## Volume per atom of BaCaF4 (P4/mmm) as a function of biaxial strain in the (001) plane

For BaCaF4 (P4/mmm), the question is which biaxial strain in the (001) plane gives a volume per atom of 16.85 Å³ within 0.03 Å³. Each run is an r2SCAN calculation in GPAW 26.7.0. The entries for this crystal cover 0, +1, +2 and +3 % and no other settings.

Starting at +2 %, the run gives 17.07 Å³. The last result is too high. As stretching a crystal usually gives it more volume, the next candidate is +1 %, whose run gives 16.85 Å³. This satisfies the tolerance. No more settings are tried.